On the ionisation energy of films with (100) faces and the search for a target value

The aim is to find, among 13 films with (100) faces, a crystal whose ionisation energy equals 4.76 eV to within 0.20 eV. Candidates are evaluated successively by PBEsol calculations with VASP.

The band gap of each candidate, known from earlier calculations, is listed below.

| candidate | crystal structure | film | band gap (eV) |
|---|---|---|---|
| Zn3Se2S(100) | Cmc2_1 | 11.7 Å | 2.10 |
| SnSiO4(100) | I-4 | 7.9 Å | 3.01 |
| Si2Sn(100) | I-4m2 | 8.2 Å, H-capped | 0.72 |
| BaCdPF(100) | P4/nmm | 4.3 Å | 0.95 |
| CsCuO(100) | Cmcm | 8.9 Å | 0.75 |
| Si2CN4(100) | Aea2 | 13.8 Å | 3.72 |
| PbO2(100) | rutile | 5.0 Å | 0.86 |
| Ca2SnO4(100) | Pbam | 8.6 Å | 1.75 |
| TiO2(100) | C2/m | 11.6 Å | 1.72 |
| GePbSeS(100) | Pmn2_1 | 8.1 Å | 0.85 |
| CdCu2SiTe4(100) | I-42m | 15.2 Å | 0.61 |
| CaLi2GeO4(100) | I-42m | 7.7 Å | 3.43 |
| Sc2AlN3(100) | Cmc2_1 | 5.3 Å | 0.85 |

Earlier results for films with (100) faces show that those with a larger band gap mostly also have a higher ionisation energy. This tendency guides the choice of candidates.

Calculation of the ionisation energy of Si2Sn(100), the first candidate, gives 4.47 eV. With the result too low, PbO2(100) is selected for its larger band gap (0.86 eV). Its calculated value is 7.75 eV. This result is too high, so a crystal with a smaller band gap is chosen next: CsCuO(100), with a band gap of 0.75 eV. It gives 2.42 eV. This result is too low, so a crystal with a larger band gap is chosen next: GePbSeS(100), with a band gap of 0.85 eV. It gives 4.64 eV. This crystal is therefore the one sought, and the search ends after four runs.